## Which of the crystals that contain bismuth has the effective electron mass we want

The goal is to find, among 17 crystals that contain bismuth, one with an effective electron mass of 1.031 mₑ to within 0.030 mₑ. We compute the effective electron mass candidate by candidate, using r2SCAN in VASP 6.6.1.

The table below lists the minimum direct gap of each candidate, known from earlier calculations.

```
candidate           structure  minimum direct gap (eV)
Ge2Bi2S5                   Cm                      0.8
CsMgBi                 P4/nmm                      1.1
Ca3BiCl3                Pm-3m                      2.2
GaBiO3       cubic perovskite                      2.4
Ba2NbBiO6                I4/m                      2.6
TaBiO4                  P-4m2                      1.6
NaBiS2               I4_1/amd                      1.2
BiCN2F                   Cmcm                      1.8
ScAu2BiO4               P-3m1                      2.2
NbBiO4                   Cmmm                      1.7
AlBiO3               P6_3/mmc                      2.0
Ba2BiPO6                Fm-3m                      3.4
Ti2Bi2O7                Fd-3m                      3.1
Ba2Ca2BiSbS              I4mm                      0.9
LuSc2BiO6              P4/mmm                      2.2
LiBiO3                    R-3                      1.9
K5Sr2Bi3               I4/mmm                      0.4
```

Earlier results for crystals that contain bismuth show that those with a larger minimum direct gap mostly have a larger effective electron mass, so we use that to choose.

Starting with Ba2Ca2BiSbS, we get an effective electron mass of 0.238 mₑ. The result lies below the target. The next candidate therefore has a larger minimum direct gap, namely Ti2Bi2O7 at 3.1 eV, and gives 1.042 mₑ. This is the crystal that meets 1.031 mₑ, and we stop.